# Selecting from crystals that contain indium by bulk modulus

Goal: a bulk modulus of 92 GPa (tolerance 5 GPa) among 11 crystals that contain indium. Method: PET-MAD-S 1.6+D3(BJ) in UPET 0.3.1, one candidate per run.

I start from the mean nearest-neighbour distance of the candidates, which earlier calculations have already determined. The values are listed below.

<table>
<tr><th>candidate</th><th>mean nearest-neighbour distance (Å)</th></tr>
<tr><td>YAlGa3In3N8 (Pm)</td><td>1.99</td></tr>
<tr><td>ZnIn2Se4 (Aem2)</td><td>2.51</td></tr>
<tr><td>InSe (C2/m)</td><td>2.67</td></tr>
<tr><td>Y2Sc2InN5 (C2/m)</td><td>2.27</td></tr>
<tr><td>Ga2In2Sb3P (C2)</td><td>2.53</td></tr>
<tr><td>In6SbAsP4 (Cm)</td><td>2.57</td></tr>
<tr><td>AlGaIn2S6 (R3)</td><td>2.44</td></tr>
<tr><td>YSc3In2N6 (Pmm2)</td><td>2.26</td></tr>
<tr><td>In2TeS (Pmn2_1)</td><td>2.67</td></tr>
<tr><td>In5As2P3 (R3m)</td><td>2.56</td></tr>
<tr><td>Ga3In3Sb2P4 (Cm)</td><td>2.45</td></tr>
</table>

To choose among the candidates, I rely on earlier results for crystals that contain indium, which show that those with a larger mean nearest-neighbour distance mostly have a lower bulk modulus.

I began with In5As2P3, whose bulk modulus I calculated as 63 GPa.

Since the value falls short of the target, I took Ga3In3Sb2P4, whose mean nearest-neighbour distance is smaller at 2.45 Å. The result was 63 GPa.

To bring the value up, I picked YSc3In2N6, with a smaller mean nearest-neighbour distance (2.26 Å), and got 190 GPa.

By a linear estimate from the last two results, the target corresponds to a mean nearest-neighbour distance near 2.41 Å. The closest candidate left is AlGaIn2S6, at 2.44 Å. It gave 93 GPa.

With this result inside the tolerance, I have found the crystal, after four runs.